The aim here is to find the pressure that gives AgInTe2 (I-42d) a mean nearest-neighbour distance of 2.801 Å, within 0.002 Å. All runs use rMS-RPBEl, in VASP 6.6.1. The calculations cover only the settings 0, 0.5, 1, 1.5 and 2 GPa.

A first run is made at 2 GPa. The result is 2.755 Å. The next run uses 1 GPa and gives 2.776 Å. This choice follows from the last result, which was too low, and from the fact that pressure usually brings the atoms closer together. A linear estimate from the last two runs puts the target near −0.19 GPa. The closest available setting is 0 GPa, which gives 2.801 Å. This meets the target of 2.801 Å within the tolerance. The search is complete.

For reference, the runs are listed below in the order in which they were made.

```
pressure (GPa)  mean nearest-neighbour distance (Å)
2                                             2.755
1                                             2.776
0                                             2.801
```